We ask what pressure brings the minimum direct gap of HfSi2GeO8 (Imm2) to 3.16 eV, allowing a deviation of 0.04 eV. The answer is sought through calculations with PBEsol in VASP. The search is confined to the settings 0, 5, 10 and 20 GPa, since these are the only ones at which a run can be made.

The first run, at 0 GPa, gives 2.77 eV. The search began at an end of the available settings, where the result proved too low. With every remaining option on the opposite side, the natural next step was 5 GPa, and it produced 2.93 eV. Taking the last two results as lying on a straight line gives an estimate of about 12.2 GPa for the target. The closest setting available is 10 GPa, where the calculation gives 3.07 eV. The change was in the right direction but fell short, and a run at 20 GPa, further along, gives 3.28 eV. Between 10 GPa and 20 GPa there is no further setting to try, and neither of them brings the result within the tolerance of the target. The closest approach is that of 10 GPa, which gives 3.07 eV. If the result varied linearly between the two, it would reach 3.16 eV at about 14.3 GPa.